Screening crystals of space group I-4 for a target band gap

The aim here is to find which of 16 crystals of space group I-4 has a band gap of 2.21 eV within 0.30 eV, calculating the band gap with G0W0@PBE in VASP 6.6.1 for one candidate at a time. Before these calculations, all structures were relaxed with PBE.

The mean atomic mass, already known for each candidate, is listed in the following table.

| candidate | mean atomic mass (u) |
|---|---|
| GeSnSe4 | 84.54 |
| ScPO4 | 23.32 |
| SiGeS4 | 38.16 |
| Ca2WSeO8 | 39.25 |
| AlPO4 | 20.33 |
| BPO4 | 17.63 |
| Be2SiGeAs4 | 52.30 |
| SnSiO4 | 35.13 |
| SnCO4 | 32.45 |
| LiCdPO4 | 30.62 |
| ZrHfGe2O8 | 45.25 |
| KLi2AgF4 | 29.61 |
| GaPSe4 | 69.43 |
| ZrHfTi2O8 | 41.12 |
| BeSO4 | 17.51 |
| VBi2AsO8 | 55.98 |

Earlier results for crystals of space group I-4 show that those with a higher mean atomic mass mostly have a smaller band gap, and this guided the choice of candidates.

1. The first candidate is BeSO4, whose band gap comes out as 10.18 eV.
2. Being too high, the result leads to GaPSe4, a candidate with a higher mean atomic mass of 69.43 u. Its calculation gives 2.57 eV.
3. To bring the value down, the search moves to a higher mean atomic mass and takes GeSnSe4 (84.54 u), which gives 2.33 eV.

The value is close enough to 2.21 eV to identify this crystal as the one sought, after three runs.